## Search among crystals of space group Cmc2_1 for a target volume per atom

The question was which of 12 crystals of space group Cmc2_1 had a volume per atom of 28.22 Å³, within 0.90 Å³. It was answered by PET-MAD-S 1.6 calculations in UPET, one candidate after another.

Known values of mean atomic mass for the candidates are listed below.

| candidate | mean atomic mass (u) |
|---|---|
| Rb2S3 | 53.42 |
| CuSi2N3 | 26.96 |
| GeSn3C2 | 75.46 |
| CsAlH4 | 27.32 |
| RbYCdAs2 | 87.33 |
| Cs2S3 | 72.40 |
| Ba2YInSe5 | 97.03 |
| ZnPbF4 | 58.10 |
| Mg2AsN3 | 27.59 |
| Cs2Se3 | 100.55 |
| Al3As2P | 43.63 |
| K2Se3 | 63.02 |

For crystals of space group Cmc2_1, earlier results indicated that the volume per atom is mostly larger where the mean atomic mass is higher. This was used to pick candidates. The first calculation, for Ba2YInSe5, gave a volume per atom of 30.39 Å³. This was too high, so a crystal with a lower mean atomic mass came next: RbYCdAs2, with a mean atomic mass of 87.33 u. It gave 27.60 Å³. The value was within the tolerance, so this crystal was taken as the result of the search.